Finding the share of Si replaced by Pb that gives Si3Sn (R3m) a target mean nearest-neighbour distance

This search looks for the share of Si replaced by Pb that brings the mean nearest-neighbour distance of Si3Sn (R3m) to 2.420 Å, to within 0.030 Å, using PBE calculations in VASP 6.6.1. Calculations can be performed at 0, 16.7, 50, 83.3 and 100 % only.

A first calculation at 16.7 % gives 2.510 Å. The result lies above the target. To find the direction, a second run at 83.3 % is needed, and it gives 2.862 Å. The last step went the wrong way. The next run is at 0 %, on the other side, and gives 2.430 Å. With this result inside the tolerance, the workflow finishes after three runs.